### Effect of thickness of a film with (001) faces on the mean nearest-neighbour distance of ZrC (rock salt)

This section determines the thickness of a film with (001) faces at which ZrC (rock salt) has a mean nearest-neighbour distance of 2.2864 Å, within 0.0020 Å, using PBEsol in VASP. For this search, the permitted settings are 4.7, 9.3, 14 and 18.7 Å and no others.

The search begins at 4.7 Å, which gives 2.1985 Å. Because the opening run already used the outermost setting and came out too low, the search could move in one direction only. The next run used 9.3 Å, with the result 2.2857 Å. With this, the search is complete after two runs.